For Hf3Nb2O10 (I4/mmm), the volume per atom depends on the biaxial strain in the (001) plane. This search finds the biaxial strain in the (001) plane that gives a volume per atom of 10.335 Å³, within 0.040 Å³. The calculations are done with PET-MAD-S 1.6 in UPET. Runs are possible only at the following settings: -2.4, -1.2, 0, +1.2 and +2.4 %.

Run one uses 0 %. It yields 10.559 Å³.

The current value is too high. It is known that stretching a crystal usually gives it more volume. The search therefore moves to −2.4 %, which gives 10.170 Å³.

A linear estimate from the last two runs puts the target near −1.4 %. The closest setting that can be used is −1.2 %. It gives 10.361 Å³.

The result is close enough to the target. The search finishes after three runs.